The question for this part of the work was at what pressure the lattice parameter a of ZrSnSe4 (P-4m2) comes to 4.605 Å, within 0.003 Å. We answered it with PBE calculations in VASP. Only the settings 0, 1, 2, 3 and 4 GPa were available for runs, and no values between them have been computed.

The first run, at 3 GPa, gave 4.587 Å.

The value obtained so far was too low, and since pressure usually shortens the lattice parameters, the search moved to 2 GPa, which gave 4.603 Å. That is close enough to the target of 4.605 Å, and no further runs were needed.